Search over strain along [111] under uniaxial stress for a target volume per atom in Si (diamond)

The target is a volume per atom of 20.71 Å³ for Si (diamond), within 0.02 Å³. To find the strain along [111] under uniaxial stress that gives it, runs with PBE in VASP were made. For this search, the permitted settings are 0, +1, +2 and +3 % and no others.

The search begins at 0 %, which gives 20.44 Å³. It is known that stretching a crystal usually gives it more volume. As the current value is too low, the next setting is +1 %, and it gives 20.57 Å³. Drawing a straight line through the last two results puts the target near +2.1 %, so the next run is at +2 %. It gives 20.71 Å³. The target of 20.71 Å³ is met within the tolerance, and no further runs are needed.